Below, 8 crystals of space group P-4m2 that contain oxygen are examined one at a time until one has a density within 0.060 g/cm³ of 5.264 g/cm³. Each density is calculated with r2SCAN in VASP 6.6.1.

The mean atomic mass of each candidate is already known and is listed below.

| candidate | mean atomic mass (u) |
|---|---|
| SiSn3O8 | 42.68 |
| HfTi2VO8 | 37.76 |
| HfVO4 | 48.90 |
| ZrGeO4 | 37.98 |
| LaNbO4 | 49.30 |
| ScNbO4 | 33.64 |
| YNbO4 | 40.97 |
| ZrSiO4 | 30.55 |

Among crystals of space group P-4m2 that contain oxygen, a higher mean atomic mass has mostly gone with a higher density in earlier results. We use this to pick the next candidate. The first candidate is LaNbO4, whose density comes out at 6.506 g/cm³. The value is too high, which points to a lower mean atomic mass. The next choice, YNbO4 at 40.97 u, yields 5.934 g/cm³. The last two results, joined by a straight line, suggest a mean atomic mass of about 31.21 u. Among those left, ZrSiO4 (30.55 u) is closest. The result is 4.927 g/cm³. A straight line through the two latest results meets the target at a mean atomic mass of about 34.04 u, so the next candidate is ScNbO4, at 33.64 u. It yields 5.274 g/cm³. That matches the target of 5.264 g/cm³, so this crystal is the one sought.